Which of 9 films that contain gallium has a band gap of 0.6 eV, within 0.1 eV? To find out, I calculated the band gap with PBEsol in Quantum ESPRESSO for one candidate after another.

Earlier calculations give the mean nearest-neighbour distance for all candidates. I list them below.

```
candidate         crystal structure    film  mean nearest-neighbour distance (Å)
Al2Ga2GeO8(001)                C2/m   7.6 Å                                1.820
Ga3As2P(10-10)               P6_3mc   3.4 Å                                2.353
Al2Ga3P4N(11-20)                R3m   7.5 Å                                2.191
LiGaO2(001)                I4_1/amd   6.4 Å                                1.979
Zr2GaSb(010)                   Amm2   7.7 Å                                2.778
Li2GaPTe(110)                P4/mmm   5.0 Å                                2.529
GaIn2AsP2(010)                 Imm2  18.4 Å                                2.436
AlGa3As2P2(010)                  Cm   9.8 Å                                2.367
GaAlN2(100)                   P-4m2  14.1 Å                                1.888
```

I chose candidates using a trend from earlier results for films that contain gallium. Within this group, a larger mean nearest-neighbour distance is mostly accompanied by a smaller band gap.

1. For the first candidate, Ga3As2P(10-10), I obtained 1.8 eV.
2. Too high. I picked Li2GaPTe(110) next, with a larger mean nearest-neighbour distance of 2.529 Å, and obtained 0.0 eV.
3. A linear estimate from the last two results points to a mean nearest-neighbour distance of about 2.470 Å. Among those left, GaIn2AsP2(010) with 2.436 Å comes closest, and its result was 0.8 eV.

After three runs, I stopped the search without a match. Judging from the results so far and the rule that guided the search, the wanted crystal should have a mean nearest-neighbour distance between 2.436 Å and 2.529 Å, but none of the untried candidates lies in that range. The closest result was that of GaIn2AsP2(010), at 0.8 eV.